Among 12 crystals of two elements, we look for one with a volume per atom of 11.370 Å³, within 0.900 Å³. Each candidate is calculated in turn, using PBE+D3 in CP2K. For each candidate the mean atomic mass is known in advance, as shown in the following table.

```
candidate    structure  mean atomic mass (u)
GaN          rock salt                  41.9
Bi4Sb           I4/mmm                 191.5
Al4C3             R-3m                  20.6
InAs         rock salt                  94.9
SiC          rock salt                  20.0
MgTe       zinc blende                  76.0
AlP        zinc blende                  29.0
SnO2              Pa-3                  50.2
CO2               Fddd                  14.7
AgSb           WC type                 114.8
LiF          rock salt                  13.0
SnS2            P6_3mc                  60.9
```

The choice is guided by what earlier results show for crystals of two elements, namely that a higher mean atomic mass mostly comes with a larger volume per atom.

We start with MgTe, whose volume per atom comes out as 33.674 Å³.

To bring the value down, we pick CO2, whose mean atomic mass of 14.7 u is lower. This yields 8.267 Å³.

A linear estimate based on the last two results suggests a mean atomic mass of about 22.2 u. We therefore calculate Al4C3, whose mean atomic mass of 20.6 u is the nearest remaining, and find 11.384 Å³.

This is the crystal we were looking for, and the search ends here.